Effect of share of As replaced by P on the lattice parameter a of ScAs (rock salt)

Calculations with PBEsol, performed in Quantum ESPRESSO, are used to determine the share of As replaced by P at which ScAs (rock salt) attains a lattice parameter a of 5.294 Å, within 0.008 Å. The setting can take only the values 0, 25, 50, 75 and 100 %, and no others are available for calculation.

The search begins at 25 %, where the result is 5.373 Å. This value is too high, and a single run does not show which way to go. A second run is therefore made at 50 %, giving 5.332 Å. A linear estimate from the last two runs places the target near 73 %. The closest available setting is 75 %, which gives 5.290 Å. As this is within the tolerance of the target value, no further runs were made. The search required three runs.